# Tuning ScInN2 (R-3m) to a set mean nearest-neighbour distance through the biaxial strain in the (0001) plane

Question: at which biaxial strain in the (0001) plane does the mean nearest-neighbour distance of ScInN2 (R-3m) reach 2.251 Å, within 0.002 Å? Calculations with PBEsol in VASP 6.6.1 answer it. Runs are available only at -3.6, -2.4, -1.2 and 0 %.

Run 1 at -2.4 % gives 2.237 Å. The value so far is too low. Since stretching a crystal usually moves its atoms apart, the next setting is 0 %. It gives 2.264 Å. A linear estimate from the last two runs puts the target at about -1.2 %. The next run is at -1.2 %, the nearest setting. Result: 2.250 Å. This meets the target of 2.251 Å. No further runs.

The runs above are collected in the following table, oldest first.

| strain (%) | mean nearest-neighbour distance (Å) |
|---|---|
| -2.4 | 2.237 |
| 0 | 2.264 |
| -1.2 | 2.250 |